## How the pressure was adjusted to set the basal-plane phonon-limited electron mobility at 300 K of AlN (wurtzite)

We searched for the pressure at which AlN (wurtzite) had a basal-plane phonon-limited electron mobility at 300 K of 845 cm²/(V s), allowing a deviation of 7 cm²/(V s). All runs used PBEsol in Quantum ESPRESSO 7.5. For the mobility, the bands were fitted to HSE06 in VASP, and the electron–phonon couplings come from a GGA in Quantum ESPRESSO. We could only run calculations at 0, 2, 4 and 8 GPa, so we limited the search to these settings.

We started at 4 GPa and got 826 cm²/(V s). The value was below the target, but a single run did not show the direction to move in. We tried 2 GPa next and got 860 cm²/(V s). The search finished with no match. Between the neighbouring settings 2 GPa and 4 GPa the result passed through the target of 845 cm²/(V s), but neither run came within the tolerance. The closer of the two was 2 GPa, which gave 860 cm²/(V s). A straight line through both results reached the target at about 2.9 GPa.